## On the strain along [010] under uniaxial stress required for a given minimum direct gap of Si2CO6 (C2)

This section seeks the strain along [010] under uniaxial stress that brings the minimum direct gap of Si2CO6 (C2) to 6.29 eV within 0.01 eV, using a series of PBE calculations in VASP. The set of settings at which calculations were possible is limited to -2, -1, 0, +1 and +2 %.

At 0 %, the initial run yields 6.24 eV. As the value is too low and the direction of change is not yet known, a further calculation is performed at -1 %. It gives 6.29 eV. The target is thus reached within the tolerance, and the search ends here.